## Picking a crystal with a set volume per atom from crystals that contain antimony

To find a crystal among 12 crystals that contain antimony with a volume per atom of 27.20 Å³ (within 0.80 Å³), I calculated candidates one at a time using SevenNet-l3i5+D3(BJ) in SevenNet.

For all candidates, the mean atomic mass is known beforehand:

| candidate | mean atomic mass (u) |
|---|---|
| BiSb3Te3Se3 (Cm) | 119.4 |
| Y4NbBi2SbO14 (C2/m) | 55.1 |
| Li2MgSb2O7 (I4/mmm) | 32.8 |
| Bi4Sb4Te10SeS (P1) | 135.5 |
| Sb2S3 (R-3m) | 67.9 |
| Sb4Te3Se3 (Cm) | 110.7 |
| NaLiNbSbO6 (R3) | 34.1 |
| Sb4Te3Se3 (C2/m) | 110.7 |
| Si2Sb2Te3S3 (P1) | 77.9 |
| Sr2Ca2BiSbO (I4mm) | 86.0 |
| Bi2Sb2Te5Se (Pm) | 137.8 |
| Al2In2Sb2AsP (Pm) | 79.1 |

Earlier results for crystals that contain antimony show that those with a higher mean atomic mass mostly have a larger volume per atom, which helps guide the choice.

1. The first candidate is Sb4Te3Se3 (Cm), and its volume per atom comes out as 28.76 Å³.
2. Since the result is above the target, I picked Sr2Ca2BiSbO, with a lower mean atomic mass of 86.0 u, and got 27.65 Å³.

With that, the search is over, since this crystal meets the target within tolerance.